How to tune the mean nearest-neighbour distance of Zn2InCuSe4 (I-42m) through the pressure

We look for the pressure at which Zn2InCuSe4 (I-42m) has a mean nearest-neighbour distance of 2.4561 Å. A result within 0.0010 Å of this counts as a match. All runs use PBE in VASP. Only the following settings are open to us for calculations: 0, 0.5, 1, 1.5 and 2 GPa. Any answer must come from one of these.

Our first calculation is at 0 GPa, and the result is 2.4788 Å. The value so far is too high. We know that pressure usually brings the atoms closer together, so the next setting should lie on the side this points to. We try 0.5 GPa, which gives 2.4711 Å. If we draw a straight line through the last two results, it meets the target at roughly 1.47 GPa. We take the closest available setting, 1.5 GPa, and get 2.4568 Å. That result lies within the tolerance, and we can stop here. The search took three runs.